Finding the biaxial strain in the (0001) plane that gives B2SbP (R3m) a chosen minimum direct gap

This section describes a search for the biaxial strain in the (0001) plane that brings the minimum direct gap of B2SbP (R3m) to 2.033 eV, within a tolerance of 0.020 eV. All runs used G0W0@PBE in VASP 6.6.1. Before these calculations, the structures were relaxed with a different method, PBEsol. Runs could be performed only at 0, +1, +2 and +3 %.

We started at 0 %, which gives 2.188 eV. Because the first run was made at an extreme setting and its value came out too high, the search can move in one direction only. With +2 %, the result is 1.877 eV. A straight line through the last two runs reaches the target at about +1.0 %. The nearest available setting is +1 %, which gives 2.036 eV. At +1 %, the result of 2.036 eV lies within the tolerance, and the search ends after three runs.